This entry records the search for a crystal, among 10 sheets that contain chlorine, with an in-plane Young's modulus of 70.74 N/m, within 3.00 N/m. The in-plane Young's modulus is calculated with SevenNet-0 in SevenNet, one candidate at a time.

The mean nearest-neighbour distance of each candidate is known from earlier calculations and is listed below.

| candidate | mean nearest-neighbour distance (Å) |
|---|---|
| YCl3 | 2.67 |
| ScCl3 | 2.51 |
| LiClO4 | 1.56 |
| GaCl3 | 2.39 |
| CrClO | 2.14 |
| VClO | 2.17 |
| BiClO | 2.59 |
| Hf2BrN2Cl | 2.36 |
| InCl | 2.91 |
| MgCl2 | 2.47 |

In earlier results for sheets that contain chlorine, those with a larger mean nearest-neighbour distance have, for the most part, a lower in-plane Young's modulus. The selection of candidates takes this into account. MgCl2 is taken as the starting candidate, and its in-plane Young's modulus is found to be 22.73 N/m. Too low. The search turns to CrClO, whose mean nearest-neighbour distance of 2.14 Å is smaller, and finds 87.70 N/m. Linear estimation from the two latest results points to a mean nearest-neighbour distance near 2.23 Å. The remaining candidate closest to this is VClO (2.17 Å), for which the result is 59.67 N/m. The search ends here without a match. Judging by the results obtained so far and by the rule that guided the search, the crystal sought should have a mean nearest-neighbour distance between 2.14 Å and 2.17 Å, yet none of the candidates not yet computed falls within that interval. The closest value found was that of VClO, at 59.67 N/m.